Selecting from films with (010) faces by their electron affinities

The search concerns 12 films with (010) faces, and the goal is an electron affinity of 3.4 eV, within 0.1 eV. With HSE06@PBE in GPAW, the candidates are calculated one at a time. Relaxation of the crystal structures had been carried out with PBEsol before the present calculations.

Each candidate has a band gap known from earlier calculations. These values appear in the following table.

```
candidate         crystal structure    film  band gap (eV)
Al3Ga2InAs6(010)                 Cm   6.1 Å           0.84
AlB3PN3(010)                     Cm   7.0 Å           2.13
Al2GaIn2P5(010)                  Cm   4.0 Å           2.71
SrF2(010)                      Pnma   5.7 Å           8.12
Li2HfO3(010)                   C2/c  13.4 Å           4.79
Ag2Se(010)                     Cmcm  15.5 Å           1.62
Si2CN4(010)                  P2_1/m   4.1 Å           2.00
Ge5Te4S(010)                     Cm   8.2 Å           1.04
NaLiSb2Se4(010)                  Cm   5.7 Å           1.06
TeO2(010)                P2_12_12_1   7.4 Å           4.42
PtI2(010)                    P2_1/c  12.8 Å           1.03
Ga3InN4(010)                     Cm   4.9 Å           1.98
```

For films with (010) faces, earlier results link a larger band gap to a smaller electron affinity in most cases. The choice of the next candidate follows this rule.

The search starts with AlB3PN3(010). Its electron affinity is 3.7 eV. Since the value exceeds the target, the search moves to Al2GaIn2P5(010), whose band gap of 2.71 eV is larger. Its result is 3.4 eV. With this result inside the tolerance, the search among the crystals stops here.